At what biaxial strain in the (0001) plane does the volume per atom of W2Mo2SeS7 (P3m1) come to 17.84 Å³, within 0.02 Å³? To answer this, we carried out MACE-MPA-0+D3(BJ) calculations with MACE. Only the settings -1.5, -1, -0.5 and 0 % are accessible in these calculations.

At 0 %, the first calculation yields 18.12 Å³.

Our value is too high. We know that stretching a crystal usually gives it more volume, so the next setting to try is −1 %, and it yields 17.85 Å³. This is within the tolerance of the target, and the search ends here.